The aim of this part of the work was to locate the biaxial strain in the (110) plane for which the density of HfNbPb2O6 (P4/mmm) equals 9.08 g/cm³ within a tolerance of 0.01 g/cm³. The calculations were carried out with MACE-MPA-0 in MACE. Since runs are possible only at -1.2, 0, +1.2 and +2.4 %, the answer is restricted to these values.

At 0 %, the initial run gives 9.18 g/cm³. It is known that stretching a crystal usually lowers its density. As the current result was too high, this pointed to +2.4 % as the next setting, and the run there gave 8.98 g/cm³. A straight line through the last two results reaches the target at about +1.2 %. The nearest available setting is +1.2 %, which gives 9.08 g/cm³. This value lies within the tolerance, so the search was complete after three runs.